For AlP (zinc blende), which share of P replaced by As gives a maximum zone-centre vibration frequency of 432.48 cm⁻¹, to within 3.00 cm⁻¹? Calculations with PBEsol, run in VASP 6.6.1, will tell us. The runs are restricted to 0, 25, 50, 75 and 100 %, and no other settings can be used.

A first run at 25 % yields 423.18 cm⁻¹. The value is too low. A second run, at 50 %, is needed to see which direction helps, and it gives 412.91 cm⁻¹.

From a straight line through the two most recent points, the target lies near 2 %. At 0 %, the nearest available setting, the result is 434.06 cm⁻¹. This is within the tolerance, so the search stops here.